### Matching a wanted minimum direct gap across crystals that contain nitrogen

Which of 9 crystals that contain nitrogen has a minimum direct gap of 2.0 eV, within 0.1 eV? We calculate the minimum direct gap for one candidate at a time, with optB88-vdW in VASP. We take the structures as relaxed with r2SCAN.

We already know the mean atomic mass for each candidate:

| candidate | mean atomic mass (u) |
|---|---|
| Sc2AlGaN4 (P3m1) | 30.33 |
| AlIn2N3 (Immm) | 49.77 |
| Y2AlN3 (Immm) | 41.14 |
| Ga3In2N5 (I-4m2) | 50.88 |
| ScAlIn2N4 (I-4m2) | 44.70 |
| LaHfNO2 (I2_12_12_1) | 72.68 |
| GaAlN2 (P3m1) | 31.18 |
| AlGaIn2N4 (P3m1) | 47.80 |
| Sc3In2N5 (Immm) | 43.45 |

Earlier results for crystals that contain nitrogen show that those with a higher mean atomic mass mostly have a smaller minimum direct gap. We use this to guide the choice.

We start with Sc3In2N5. The result is 1.1 eV. The result lies below the target. The next candidate needs a lower mean atomic mass. We take GaAlN2 (31.18 u) and get 3.0 eV. A straight line through the last two results puts the target at a mean atomic mass of about 37.64 u. Y2AlN3 comes nearest among those left, with 41.14 u. It gives 1.2 eV. Compare the remaining candidates with the range from 31.18 u to 41.14 u. The results so far and the search rule put the wanted mean atomic mass inside this range. No untried candidate lies inside it. The search therefore ends without a result. Of the crystals computed, Y2AlN3 gives the closest value, 1.2 eV.